A minimum direct gap of 1.13 eV, within 0.06 eV, is sought among 8 crystals that contain aluminium. For this purpose, the candidates are calculated individually with VASP at the HSE06 level. The crystal structures were relaxed beforehand with r2SCAN.

The mean atomic mass of each candidate is already known and is listed in the following table.

| candidate | structure | mean atomic mass (u) |
|---|---|---|
| AlGa4InSb6 | Cm | 96 |
| Al4SbP3 | Amm2 | 40 |
| YAl5N6 | P-3m1 | 26 |
| Al3In2As4P | Imm2 | 64 |
| YSc2Al2N5 | C2/m | 30 |
| Al4In2P5N | Cm | 42 |
| Al2BP3 | I-4m2 | 26 |
| GaAlAs2 | I-42d | 62 |

For crystals that contain aluminium, a higher mean atomic mass has been found in earlier results to go mostly with a smaller minimum direct gap, and the selection was guided accordingly.

The search is started with Al4In2P5N, which gives 0.66 eV. Since the value is too low, the search moves to a lower mean atomic mass. For YAl5N6, with 26 u, 2.27 eV is obtained. A straight line through the last two results places the target at a mean atomic mass of about 37 u. Of the remaining candidates, Al4SbP3 (40 u) comes closest and gives 1.14 eV. As this value lies within the tolerance of the target, the search among the crystals was concluded with this candidate.